Among 14 crystals of space group Pmm2 that contain antimony, you look for a density of states near the Fermi level of 0.283 states/eV per atom, with a tolerance of 0.010 states/eV per atom. The calculations run one by one in VASP with r2SCAN. All calculations use geometries relaxed beforehand with PBE. For each candidate you already know the mean atomic mass, as listed here.

| candidate | mean atomic mass (u) |
|---|---|
| Cu6SnSb | 78 |
| Ag3Sb | 111 |
| Zn3Pt3SnSb | 128 |
| InBSbAs | 81 |
| Ga3InSbN3 | 61 |
| Al3SbAsP3 | 46 |
| Na3Sb | 48 |
| AlGaSbN | 58 |
| BaPd2BiSb | 136 |
| AlBSbP | 48 |
| In3Sb | 117 |
| AlSbAsP | 64 |
| AlBSbAs | 59 |
| AlSb3As4 | 86 |

For crystals of space group Pmm2 that contain antimony, previous calculations show that mean atomic mass and density of states near the Fermi level mostly rise together. A higher mean atomic mass thus points to a higher density of states near the Fermi level, and we choose accordingly. For Al3SbAsP3, the first candidate, you obtain 0.188 states/eV per atom. Since the value falls short of the target, AlSbAsP comes next, with a higher mean atomic mass of 64 u. It gives 0.231 states/eV per atom. A straight line through the last two results puts the target at a mean atomic mass of about 86 u. Of the candidates left, AlSb3As4 comes nearest with 86 u, and it gives 0.155 states/eV per atom. The rule of thumb fails for AlSb3As4, whose result lies further from the target. Other factors besides the mean atomic mass matter, and the search continues. To raise the value, you take In3Sb, with a higher mean atomic mass (117 u), and obtain 0.462 states/eV per atom. The result lies above the target. You move to a lower mean atomic mass and pick Ag3Sb (111 u), which yields 0.288 states/eV per atom. The value is close enough to 0.283 states/eV per atom, so this crystal is the answer.